Here the task is to find, among 8 tantalum vacancies in crystals that contain nitrogen, a crystal whose defect formation energy is 2.229 eV, with a tolerance of 0.100 eV. Each candidate is calculated separately with MACE-MPA-0, running MACE. Earlier calculations give me the outward shift of the neighbours for each candidate, as follows.

```
candidate	crystal structure	defect	mean outward shift of neighbours (Å)
HfTaCN	Cm	Ta vacancy (site 2 of 3), cell of 23 atoms	0.086
TaMoN2	P-3m1	Ta vacancy, cell of 35 atoms	-0.016
Ta6CN2	P-31m	Ta vacancy, cell of 26 atoms	0.046
TaWCN	Pmm2	Ta vacancy, cell of 31 atoms	0.059
TaWMoN3	Pmn2_1	Ta vacancy, cell of 23 atoms	-0.018
TaWN2	Pmm2	Ta vacancy (site 1 of 2), cell of 23 atoms	0.039
SrTaNO2	C2/m	Ta vacancy (site 2 of 3), cell of 39 atoms	0.124
TaNbN	P31m	Ta vacancy, cell of 26 atoms	0.032
```

I rely on a pattern seen earlier for tantalum vacancies in crystals that contain nitrogen: those with a larger outward shift of the neighbours mostly show a higher defect formation energy.

I start with the Ta vacancy in SrTaNO2, whose defect formation energy comes out at 9.906 eV.

The result is too high. The next candidate should have a smaller outward shift of the neighbours, so I take the Ta vacancy in TaMoN2, with -0.016 Å, and obtain 0.882 eV.

Too low, then. I move to the Ta vacancy in TaNbN, whose outward shift of the neighbours is larger at 0.032 Å, and get 2.510 eV.

I was aiming for 2.229 eV. By the guiding rule and what I have computed, the outward shift of the neighbours of the crystal I am after should lie between -0.016 Å and 0.032 Å. None of the remaining candidates sits in that interval, so I end the search. The closest was the Ta vacancy in TaNbN, at 2.510 eV.